### Screening of crystals of space group P-3m1 that contain oxygen for a set band gap

The aim is to find, among 14 crystals of space group P-3m1 that contain oxygen, one with a band gap of 4.660 eV, within 0.200 eV. Candidates are calculated one at a time with r2SCAN in VASP. All calculations start from structures relaxed with PBE+D3(BJ).

The mean atomic mass of each candidate is already known and is listed below.

| candidate | mean atomic mass (u) |
|---|---|
| ZnH2O2 | 20 |
| MgAl2SiO6 | 20 |
| MgH2O2 | 12 |
| ZrMo2O8 | 37 |
| ZnAl2SnO6 | 33 |
| CdCu2GeO4 | 47 |
| CaLi2SnO4 | 30 |
| CdAu2GeO4 | 80 |
| Mg2H2O3 | 14 |
| ZrRe2O8 | 54 |
| ZrTe2O8 | 43 |
| CdAg2GeO4 | 58 |
| CaLi2ZrO4 | 26 |
| ZrP2H2O6 | 23 |

The choice is guided by earlier results for crystals of space group P-3m1 that contain oxygen: those with a higher mean atomic mass mostly have a smaller band gap.

1. Starting with ZrRe2O8, the band gap comes out as 0.000 eV.
2. Too low. Next comes MgH2O2, whose mean atomic mass is lower at 12 u, and it gives 5.253 eV.
3. Too high. Next comes ZnH2O2, whose mean atomic mass is higher at 20 u, and it gives 3.026 eV.
4. Using a straight line through the last two results, the target mean atomic mass is about 14 u. Among the remaining candidates Mg2H2O3 is closest, at 14 u, and yields 4.744 eV.

This is within the tolerance of the target, so this crystal is the one sought.